The question is which biaxial strain in the (0001) plane brings the band gap of WMoTe2Se2 (P3m1) to 0.363 eV, within 0.020 eV. Each run uses r2SCAN+rVV10 in the unnamed plane-wave code. The search is limited to runs at 0, +0.75, +1.5 and +2.25 %.

At 0 %, the result is 0.555 eV. The first run used the extreme setting and gave a value that is too high, so only settings on one side remain. The next is +1.5 %, which gives 0.354 eV.

That is close enough to 0.363 eV, within tolerance, so no further run is made. By interpolation, about +1.433 % would give exactly 0.363 eV.